For Sr2HfRuO6 (C2/m), we search for the biaxial strain in the (100) plane that gives a density of 6.970 g/cm³, with a tolerance of 0.020 g/cm³. The calculations use PBE in SIESTA. The settings we are able to run are -2, -1, 0, +1 and +2 %, and no others.

Our starting point is +2 %, with a result of 6.721 g/cm³. We know that stretching a crystal usually lowers its density. With the current value too low, that points towards +1 %, and the run there gives 6.820 g/cm³.

Since the last step went the right way without reaching the target, we try 0 %, further on, which gives 6.923 g/cm³. Still short of the target, though moving the right way. At -1 %, further along, the result is 7.027 g/cm³. The target of 6.970 g/cm³ lies between the results for the neighbouring settings -1 % and 0 %, but neither result is within the tolerance. The closer of the two is 0 %, with 6.923 g/cm³. A straight line between the two results reaches 6.970 g/cm³ at about -0.5 %.